## Locating a target value of density among crystals of two elements

Which of 11 crystals of two elements has a density of 16.74 g/cm³ within 0.50 g/cm³? To answer this, candidates were calculated one after another using LDA as implemented in VASP 6.6.1. The following table gives the known mean atomic mass for every candidate.

| candidate | structure | mean atomic mass (u) |
|---|---|---|
| ScGa3 | Cu3Au type | 64 |
| BN | R3m | 12 |
| Si5Ge3 | P3m1 | 45 |
| RuSn2 | I4/mcm | 113 |
| MoO3 | Pna2_1 | 36 |
| NbW5 | Cmmm | 169 |
| Mg2Ni | P6_222 | 36 |
| NiCu | R-3m | 61 |
| HfNi5 | F-43m | 79 |
| FePt | CsCl type | 125 |
| VNi2 | Immm | 56 |

Earlier results for crystals of two elements show that those with a higher mean atomic mass mostly have a higher density, and this trend was used to guide the choice of candidates. Starting with RuSn2, the calculated density is 9.92 g/cm³. As the result falls short of the target, we turned to NbW5, whose mean atomic mass is higher (169 u). The calculated value is 17.80 g/cm³. Being above the target, this result points to a lower mean atomic mass. FePt, with 125 u, was therefore calculated next and gives 15.68 g/cm³. Although the rule guiding the search, combined with the results of three runs, indicates that the desired crystal should have a mean atomic mass of between 125 u and 169 u, none of the candidates still to be tried lies in that range, and the search therefore ends here. The value closest to the target of 16.74 g/cm³ was 15.68 g/cm³, for FePt.